Calculations with PET-MAD-S 1.6 in UPET 0.3.1, done one candidate at a time, were used to find which of 10 crystals of space group P3m1 has a maximum zone-centre phonon frequency without LO shift of 519.0 cm⁻¹, within 10.0 cm⁻¹.

Known bulk moduli from earlier calculations, per candidate:

```
candidate,bulk modulus (GPa)
Zn3TeSe2,55
Al2GaSbAs2,60
InAgAuSn,66
AlGa3In2Sb6,46
Si5Ge6Sn,73
In3SbAsN,60
GeSnPb2C2,66
Al2In4Sb5P,48
Hg6TeSe2S3,48
Al2Ga4As3N3,104
```

In crystals of space group P3m1, the bulk modulus and maximum zone-centre phonon frequency without LO shift have mostly moved together in earlier results: a higher bulk modulus, a higher maximum zone-centre phonon frequency without LO shift. That is used to pick the next candidate.

1. I started with GeSnPb2C2. Result: 539.7 cm⁻¹.
2. Since the value is too high, a lower bulk modulus is needed. In3SbAsN, with 60 GPa, gives 521.7 cm⁻¹.

That is close enough to 519.0 cm⁻¹ to be within the tolerance, so this crystal is the one sought.